Crystals of four elements: finding a crystal by its band gap

Among 11 crystals of four elements, find one with a band gap of 3.50 eV to within 0.10 eV. Each candidate needs its own PBE calculation in SIESTA.

Below is the formation energy for each candidate. These values come from earlier calculations.

| candidate | structure | formation energy (eV/atom) |
|---|---|---|
| NaAuBrCl | R3m | -0.86 |
| MgCu2SiSe4 | Pmn2_1 | -0.48 |
| Al2GaNi4Ge | P4/mmm | -0.41 |
| Ta3GeSnC3 | R3m | 0.39 |
| HfAl2PbO6 | R32 | -2.65 |
| Co2PtPbO4 | P2/m | -0.81 |
| Ni4PdPt3Si8 | Pm | -0.54 |
| CaMoPb2O6 | Fm-3m | -1.96 |
| ScAl2GaO6 | R3 | -2.76 |
| CsScMo2O8 | P-3m1 | -2.58 |
| Mg2Cd2HgSe5 | P3m1 | -0.81 |

For crystals of four elements, earlier results link formation energy and band gap. Where the formation energy is higher, the band gap is mostly smaller. That steers the search.

Start with CaMoPb2O6. The calculated band gap is 1.60 eV. This is below the target. Next comes ScAl2GaO6, whose formation energy is lower: -2.76 eV/atom. It gives 4.21 eV. Drawing a straight line through the last two results suggests a formation energy of about -2.54 eV/atom. Next is CsScMo2O8, which comes nearest with -2.58 eV/atom. It returns 3.54 eV. This is the crystal we were looking for.